# A wanted electronic permittivity among crystals that contain calcium

Which of 13 crystals that contain calcium has an electronic permittivity of 3.37, within 0.10? The electronic permittivity is calculated with r2SCAN in the unnamed code, one candidate at a time.

The table below collects the band gap for every candidate, as found in earlier calculations.

| candidate | band gap (eV) |
|---|---|
| CaMgC4 (Cmmm) | 2.28 |
| CaI2 (Pnnm) | 3.98 |
| Ba3SrCaO5 (Cm) | 2.75 |
| Ca4Cl5F3 (Pm) | 5.45 |
| CaLiF3 (cubic perovskite) | 7.36 |
| Ca2LiMg2B3N6 (Fmmm) | 2.55 |
| BaCaSO (Cmcm) | 2.64 |
| CaF2 (P-62m) | 7.86 |
| CaTe (rock salt) | 1.96 |
| Ca2CdO3 (P-3m1) | 3.01 |
| CaAlNO (Pmc2_1) | 2.29 |
| CaMgSi2P4 (I-4) | 1.63 |
| CaF2 (Pnma) | 8.73 |

The choice is guided by a trend seen earlier for crystals that contain calcium. Those with a larger band gap mostly show a lower electronic permittivity.

Candidate 1 is CaTe. The calculation gives 5.88. Since the value lies above the target, we take CaI2, whose band gap is larger at 3.98 eV. Its result is 3.55. Too high, so a larger band gap is wanted next. CaLiF3, with 7.36 eV, gives 2.32. Too low, so a smaller band gap is wanted next. Ca4Cl5F3, with 5.45 eV, gives 2.84. After four runs, the search ends without a match. The results so far, together with the rule that guided the search, place the wanted band gap between 3.98 eV and 5.45 eV, but none of the untried candidates falls in that range. The closest result was that of CaI2, at 3.55.